# Target transverse speed of sound: a search over crystals of space group Pm-3m

Target: a transverse speed of sound of 5.61 km/s, within 0.10 km/s, among 14 crystals of space group Pm-3m. Candidates are computed one by one using r2SCAN in the unnamed plane-wave code. The known mean atomic mass of each candidate:

| candidate | mean atomic mass (u) |
|---|---|
| Ti4Fe8Sn3C | 62.90 |
| BaB6 | 28.88 |
| Ca3GeP | 44.77 |
| NbO | 54.45 |
| Ca3VSe4 | 60.88 |
| Ce3ZrO8 | 53.30 |
| La3AlN | 91.54 |
| Zr4C3N | 51.87 |
| Y3CuN | 68.85 |
| Ti3NbN4 | 36.57 |
| Ca3GeN | 41.37 |
| Ca3GeAs | 53.56 |
| La3InN | 109.11 |
| Yb4Se3S | 120.15 |

For crystals of space group Pm-3m, earlier results mostly pair a higher mean atomic mass with a lower transverse speed of sound, and this guides the search.

The first candidate is Zr4C3N, with a transverse speed of sound of 5.24 km/s. Below the target, hence Ca3GeN next, whose mean atomic mass of 41.37 u is lower. Result: 3.60 km/s. The result for Ca3GeN moved away from the target, against the rule of thumb, so the mean atomic mass is not all that counts. The search continues. Since the value is too low, we pick BaB6 with its lower mean atomic mass (28.88 u) and obtain 5.67 km/s. The target, 5.61 km/s, is met within tolerance, so the search ends with this crystal after three runs.